Finding the biaxial strain in the (001) plane that gives PdPtSi2 (Pmn2_1) a desired volume per atom

Calculations with LDA in VASP 6.6.1 are used to determine the biaxial strain in the (001) plane at which PdPtSi2 (Pmn2_1) reaches a volume per atom of 14.66 Å³, allowing a deviation of 0.02 Å³. Calculations are available only at -1.6, -0.8, 0, +0.8 and +1.6 %, so the answer can be given only in terms of these settings.

At 0 %, the initial run produces 14.55 Å³. It is established that stretching a crystal usually gives it more volume. As the value found up to this point is too low, the search continued at +0.8 %, where the calculation gave 14.67 Å³. This lies within the tolerance of the target, and the search therefore ends here.